Using PBE in CP2K, we calculate the electron affinity of candidates from a set of 10 films with (11-20) faces, one at a time, until one lies within 0.03 eV of 3.40 eV. Earlier calculations give the band gap for each of the candidates, as listed below.

```
candidate          crystal structure             film  band gap (eV)
SiGe4Sn(11-20)                  P3m1  8.2 Å, H-capped            0.9
SnPbSeS(11-20)                   R3m            4.3 Å            1.4
GaInBiAs(11-20)                  R3m            4.5 Å            1.1
GaIn2As2P(11-20)                P3m1            4.2 Å            1.7
SnPb4Te4Se(11-20)                R3m            4.6 Å            1.1
CdHgS2(11-20)                    R3m            8.4 Å            1.2
Zn2SeS(11-20)                    R3m            4.0 Å            2.6
GaP(11-20)                      R-3m            7.8 Å            1.0
ScTlS2(11-20)               P6_3/mmc            3.8 Å            2.6
ZnS(11-20)                    P6_3mc            9.6 Å            2.5
```

Earlier results for films with (11-20) faces show that those with a larger band gap mostly have a smaller electron affinity. We use this to guide the choice.

1. The search begins with CdHgS2(11-20). Its electron affinity is 4.65 eV.
2. We are above the target. The next crystal, Zn2SeS(11-20), has a larger band gap (2.6 eV) and gives 3.38 eV.

With this result, the crystal we were after has been found.